At which biaxial strain in the (001) plane does the density of states near the Fermi level of ZrHfTa2Si4 (Pmm2) reach 0.66 states/eV per atom, within 0.01 states/eV per atom? Calculations with rev-vdW-DF2 in CP2K answer this. Runs could be performed at -2, -1, 0, +1 and +2 % and at no other settings.

At +2 %, the first run yields 0.46 states/eV per atom. With the first run placed at the extreme end of the range and its result too low, the search could only move in one direction. 0 % was therefore tried next, giving 0.49 states/eV per atom. Although the last step moved in the right direction, it fell short, and a run further on at −2 % gives 0.66 states/eV per atom. That result is within the tolerance, and no further runs were needed.